**Finding the pressure at which NaInTe2 (I4/mcm) reaches a chosen mean nearest-neighbour distance**

This part asks at which pressure the mean nearest-neighbour distance of NaInTe2 (I4/mcm) comes to 3.005 Å, with a tolerance of 0.004 Å. To answer this, calculations were run with MACE-MPA-0 in MACE. Calculations can only be carried out at the following settings: 0, 0.5, 1 and 2 GPa.

The first run, at 0 GPa, gives 3.039 Å.

At this stage the value is too high. Since pressure usually brings the atoms closer together, the search moved to 1 GPa, and the calculation there gave 3.016 Å.

The result is closer but still short of the target, so the next run is at 2 GPa, further in the same direction. It gives 2.998 Å.

No setting gives a result within the tolerance. The settings 1 GPa and 2 GPa are next to each other, and the target of 3.005 Å falls between their results. Of the two, 2 GPa comes closest with 2.998 Å, and a linear interpolation places the target at roughly 1.61 GPa.